At which strain along [11-20] under uniaxial stress does the volume per atom of Ta2WB6 (R-3m) come to 8.910 Å³, within 0.008 Å³? The question was answered with PBEsol calculations carried out in VASP. Runs are available at -2, -1, 0, +1 and +2 % and at no other settings, which means the setting in question can only be one of these.

The initial run is made at 0 % and gives 8.948 Å³. It is known that stretching a crystal usually gives it more volume. With the current value too high, this pointed the search toward -2 %, and the run there gave 8.870 Å³.

A straight line through the last two runs reaches the target at about -1.0 %, so the nearest available setting, -1 %, is taken next and gives 8.909 Å³. Since the value is within the tolerance, the search ends at this run, having used three runs in total.